We want a crystal among 14 films with (100) faces that contain chlorine whose minimum direct gap is 3.8 eV to within 0.1 eV. Each candidate is calculated separately with PBEsol in VASP. Each candidate's mean nearest-neighbour distance is already available from earlier calculations, as shown here.

| candidate | crystal structure | film | mean nearest-neighbour distance (Å) |
|---|---|---|---|
| Sb2PClO(100) | P4/nmm | 7.8 Å | 2.395 |
| Al2Ga2P2NCl3(100) | – | 10 Å, N at the surface | 2.064 |
| Na5Br2Cl3(100) | C2/m | 13.6 Å | 2.775 |
| K2MgCl4(100) | I4/mmm | 7.4 Å | 2.629 |
| ZnCl2(100) | Pna2_1 | 12.8 Å | 2.210 |
| Cs2SnBrCl5(100) | I4mm | 7.4 Å | 2.704 |
| Na2MgCl4(100) | Pbam | 6.9 Å | 2.527 |
| Al2Ga2AsP2Cl3(100) | – | 10 Å, As at the surface | 2.359 |
| Al2Ga2SbP2Cl3(100) | – | 10 Å, Sb at the surface | 2.372 |
| K3Na2Cl5(100) | Immm | 6.2 Å | 2.864 |
| PbClF(100) | P4/nmm | 8.1 Å | 2.522 |
| Ag5Br2Cl3(100) | Immm | 3.9 Å | 2.425 |
| BaLa2Cl8(100) | C2/m | 4.2 Å | 2.831 |
| Al2Ga2P3Cl3(100) | C2 | 10.2 Å | 2.345 |

Earlier calculations on films with (100) faces that contain chlorine show mean nearest-neighbour distances and minimum direct gaps rising mostly together: a larger mean nearest-neighbour distance tends to come with a larger minimum direct gap. The search relies on this. The first candidate is Sb2PClO(100), with a minimum direct gap of 0.6 eV. To raise the value, the next choice has a larger mean nearest-neighbour distance: K3Na2Cl5(100), with 2.864 Å, giving 4.0 eV. A linear estimate from the last two results places the target near a mean nearest-neighbour distance of 2.836 Å. The closest candidate left is BaLa2Cl8(100), at 2.831 Å, which yields 3.9 eV. The result meets the target, so this crystal ends the search.